**The band gap of crystals that contain sodium and the search for a target value**

Among 12 crystals that contain sodium, we looked for a band gap of 3.304 eV, within 0.200 eV. The band gap was computed with r2SCAN+rVV10 in VASP 6.6.1 for one candidate at a time. The known mean atomic mass of every candidate is listed below.

```
candidate          mean atomic mass (u)
Na2PdI6 (I4/mmm)                 101.53
NaBiS2 (I4_1/amd)                 74.02
NaYSn2O6 (P4/mmm)                 44.53
NaMgBO3 (C2/c)                    17.68
NaMo6Se8 (R-3)                    82.03
NaCuI2 (R-3m)                     85.08
NaF (zinc blende)                 20.99
NaCNO (R3m)                       16.25
Na2TaNbO6 (R3)                    41.58
Na2NbSbO6 (R-3)                   35.66
NaAl2As2 (R-3m)                   45.36
Na2CdPb (F-43m)                   91.40
```

Among crystals that contain sodium, a higher mean atomic mass mostly goes with a smaller band gap, according to earlier results. This trend guided the search.

The first calculation, for NaCNO, gives 4.935 eV. To lower the result, we chose Na2TaNbO6, whose mean atomic mass is higher (41.58 u). This gives 3.245 eV. This is the crystal that was sought.